# Finding the biaxial strain in the (001) plane that gives Al2O3 (C2/m) a chosen mean nearest-neighbour distance

The aim is to find the biaxial strain in the (001) plane giving Al2O3 (C2/m) a mean nearest-neighbour distance of 1.7796 Å, accurate to 0.0005 Å. Each run is a PBEsol calculation in VASP. Only the settings -3, -2, -1 and 0 % are available for runs.

Starting at 0 %, the result is 1.7919 Å. As stretching a crystal usually moves its atoms apart, and the result so far is too high, −2 % is tried next. It yields 1.7811 Å. Since the last step fell short of the target while moving the right way, we continue to −3 %. The result is 1.7786 Å. The target of 1.7796 Å sits between the values for the adjacent settings −3 % and −2 %, and neither lies within the tolerance. The search therefore stops with no setting found. The best of the two is −3 %, at 1.7786 Å, and linear interpolation suggests the target would be reached at about −2.6 %.